The pressure that gives ZrTe (Pnma) a chosen lattice parameter a

At what pressure does the lattice parameter a of ZrTe (Pnma) come to 7.304 Å, within a tolerance of 0.003 Å? Calculations with PBEsol in VASP are used to find out. Calculations for this entry are available only at 0, 1, 2 and 3 GPa.

The first run, at 0 GPa, gives 7.341 Å.

So far the result is too high. It is known that pressure usually shortens the lattice parameters, so 2 GPa is the natural next step, and it gives 7.304 Å. The result lies within the allowed deviation from the target, so the search ends after two runs.